Which of 12 crystals that contain antimony has a density of 4.9 g/cm³, to within 0.4 g/cm³? The density is obtained candidate by candidate from PBEsol calculations in GPAW. The candidates and their previously known mean atomic mass are as follows.

```json
[
  {"candidate": "InAu2Sb (P4/mmm)", "mean atomic mass (u)": 158},
  {"candidate": "In4SbAs2P (Pmm2)", "mean atomic mass (u)": 95},
  {"candidate": "In2SbP (P4/mmm)", "mean atomic mass (u)": 96},
  {"candidate": "In2SbP (P3m1)", "mean atomic mass (u)": 96},
  {"candidate": "In4GeSb2Te (I-42m)", "mean atomic mass (u)": 113},
  {"candidate": "Rb2SbCl6 (Fm-3m)", "mean atomic mass (u)": 56},
  {"candidate": "Ga2In3Sb3As2 (Cm)", "mean atomic mass (u)": 100},
  {"candidate": "LiMgSb (P6_3mc)", "mean atomic mass (u)": 51},
  {"candidate": "InNiSb (half-Heusler)", "mean atomic mass (u)": 98},
  {"candidate": "Ta2Ge2BiSb (P4mm)", "mean atomic mass (u)": 140},
  {"candidate": "InAu4Sb (F-43m)", "mean atomic mass (u)": 171},
  {"candidate": "Al2GaSbAs2 (Imm2)", "mean atomic mass (u)": 66}
]
```

The choice of candidates rests on a trend seen in earlier results for crystals that contain antimony, where a higher mean atomic mass mostly comes with a higher density.

For the first candidate, InAu2Sb, the calculation gives 12.6 g/cm³. Since the result is too high, Al2GaSbAs2 is chosen next for its lower mean atomic mass (66 u). Its calculation yields 4.4 g/cm³. A result below the target calls for a crystal with a higher mean atomic mass. The next candidate, In4SbAs2P (95 u), gives 5.5 g/cm³. The search ended without a match. The results so far and the rule that guided the search place the wanted crystal at a mean atomic mass between 66 u and 95 u, but none of the untried candidates lies in that range. The closest result was that of Al2GaSbAs2, at 4.4 g/cm³.